### Which of the point defects in crystals that contain sulfur reaches a given change in volume per atom

Which of 11 point defects in crystals that contain sulfur has a change in volume per atom of -2.765 %, within 0.200 %? This is answered by calculating the change in volume per atom of one candidate at a time, with r2SCAN+D3(BJ) in the unnamed code. The table below lists the distance to the site's neighbours of each candidate, taken from earlier calculations.

```
candidate  crystal structure                      defect  mean distance to neighbours (Å)
NbMoS4                    Cm                      25% Ta                            2.442
Bi2Te2S                 R-3m  Sb-doped, cell of 35 atoms                            2.990
TaS2                     R3m   N-doped, cell of 24 atoms                            2.005
Sc2S3                   Fddd  Sb-doped, cell of 40 atoms                            2.897
PtS2               CdI2 type                       25% V                            2.395
As2S3                   C2/m   C-doped, cell of 30 atoms                            2.411
HfSnSe2S2               P3m1   I-doped, cell of 24 atoms                            2.956
Hf2TaSnS8               P3m1  Ti-doped, cell of 48 atoms                            2.450
Sb2AsS2                 C2/m   I-doped, cell of 30 atoms                            2.923
SnS2                    R-3m  Rh-doped, cell of 36 atoms                            2.389
BiS2                    C2/m  Pb-doped, cell of 36 atoms                            2.911
```

Earlier results for point defects in crystals that contain sulfur show that those with a larger distance to the site's neighbours mostly have a larger change in volume per atom. This guides the choice of candidates.

The first candidate is I-doped HfSnSe2S2, and its change in volume per atom comes out as 2.929 %. The last result is too high, so a crystal with a smaller distance to the site's neighbours is next: Rh-doped SnS2, whose distance to the site's neighbours is 2.389 Å. It gives -2.653 %. This is the crystal that was looked for, found after two runs.